AlRu (CsCl type): reaching a target density by varying the strain along [001] under uniaxial stress

Using CP2K 2026.2 with PBE, we search for the strain along [001] under uniaxial stress at which the density of AlRu (CsCl type) equals 7.865 g/cm³ to within 0.007 g/cm³. For this question, results are available only for -2.4, -1.2, 0, +1.2 and +2.4 %.

We begin at 0 %, which gives 7.797 g/cm³. The result is too low. Physics helps with the next choice here: stretching a crystal usually lowers its density. Following this, we move to -1.2 %, which gives 7.832 g/cm³.

A linear estimate from the last two runs points to about -2.3 %. The nearest setting we can use is -2.4 %, and it gives 7.867 g/cm³. The result is within the tolerance of the target value, so no further runs are needed. In total the search took three runs.

All runs described above are summarised in the next table, in the order in which they were made.

| strain (%) | density (g/cm³) |
|---|---|
| 0 | 7.797 |
| -1.2 | 7.832 |
| -2.4 | 7.867 |